# Finding the strain along [110] under uniaxial stress that gives Mg2ZnCdO4 (P4mm) its target band gap

This memo tracks a search: for Mg2ZnCdO4 (P4mm), what strain along [110] under uniaxial stress brings the band gap to 0.578 eV within 0.009 eV? Each run uses PBEsol in VASP. Keep in mind that the calculations can only be done at -0.8, 0, +0.8 and +1.6 %.

The first run, at 0 %, gives 0.604 eV.

That is too high, and one run does not show which way to move, so the second run goes at -0.8 %. It gives 0.557 eV.

No setting hits the target. The target of 0.578 eV falls between the results for -0.8 % and 0 %, but neither lands within the tolerance. The closest is -0.8 %, at 0.557 eV. A straight line between the two puts the target at roughly -0.44 %.